We search 11 crystals of space group P3m1 for a minimum direct gap of 2.44 eV, within 0.08 eV, calculating one candidate after another with r2SCAN in VASP. Here is the formation energy of each candidate, as found in earlier calculations.

| candidate | formation energy (eV/atom) |
|---|---|
| ScAl2N3 | −1.63 |
| ScAlBiN3 | −0.72 |
| AlBAs2 | −0.12 |
| Cd3Pb3SeS5 | −0.61 |
| Al4SbAs3 | −0.50 |
| Zn5Cd3S8 | −0.88 |
| Al4SbAs2P | −0.51 |
| AlIn2P3 | −0.47 |
| GaIn5N6 | −0.18 |
| Al5In3Sb8 | −0.22 |
| In2BN3 | 0.09 |

Earlier results for crystals of space group P3m1 show that those with a higher formation energy mostly have a smaller minimum direct gap. We use this to choose the next candidate. Starting with ScAlBiN3, we get 1.70 eV. Too low. We move to a lower formation energy and take Zn5Cd3S8, with −0.88 eV/atom, which gives 1.71 eV. Since that is too low, we choose ScAl2N3, with a lower formation energy of −1.63 eV/atom, and obtain 3.49 eV. Look at the interval first. The rule and the results put the wanted formation energy between −1.63 eV/atom and −0.88 eV/atom. Then look at what is still untried: none of it lands in that interval. That leaves Zn5Cd3S8 as the closest result, at 1.71 eV, after three runs.